Target: an electron affinity of 4.082 eV, within 0.100 eV, from a pool of 11 films with (10-10) faces. Each run covers one candidate, using r2SCAN in the unnamed plane-wave code.

Below, each candidate is listed with its band gap from earlier calculations.

\begin{tabular}{lrrr}
\hline
candidate & crystal structure & film & band gap (eV) \\
\hline
GeSn(10-10) & P-3m1 & 3.7 Å, H-capped & 0.587 \\
MgZn2Cd3O6(10-10) & P31m & 15.2 Å & 1.140 \\
Al5GaN6(10-10) & P31m & 4.7 Å & 2.429 \\
In6PN5(10-10) & P31m & 16.4 Å & 0.457 \\
SrCa2F6(10-10) & P-3m1 & 13.6 Å & 6.452 \\
Mg2SnS3(10-10) & P-3m1 & 9.8 Å & 1.343 \\
Ga2InP3(10-10) & P6\_3mc & 6.8 Å & 1.486 \\
ThNa2F6(10-10) & P-62m & 10.4 Å & 7.241 \\
SiO2(10-10) & P3\_121 & 5.7 Å & 4.149 \\
SiSn(10-10) & wurtzite & 11.0 Å, H-capped & 1.015 \\
AlInCu2O4(10-10) & P-3m1 & 5.3 Å & 0.875 \\
\hline
\end{tabular}

Earlier results for films with (10-10) faces show that those with a larger band gap mostly have a smaller electron affinity. This guides the choice of candidates.

1. The first candidate is ThNa2F6(10-10), with an electron affinity of 1.110 eV.
2. Too low. Moving to a smaller band gap, we try Ga2InP3(10-10) (1.486 eV) and get 3.837 eV.
3. A linear estimate based on the last two results gives a band gap of about 0.969 eV. Of the remaining crystals, SiSn(10-10) is closest at 1.015 eV, and its result is 3.573 eV.
4. The result of SiSn(10-10) moved away from the target, against the rule of thumb, so band gap is not all that counts. The search continues. With the result too low, we turn to In6PN5(10-10), which has a smaller band gap (0.457 eV). Result: 4.610 eV.
5. A straight line through the last two results puts the target at a band gap of about 0.741 eV. Of the candidates left, AlInCu2O4(10-10) comes nearest with 0.875 eV, and it gives 4.071 eV.

That matches the target of 4.082 eV, and the search among crystals stops here.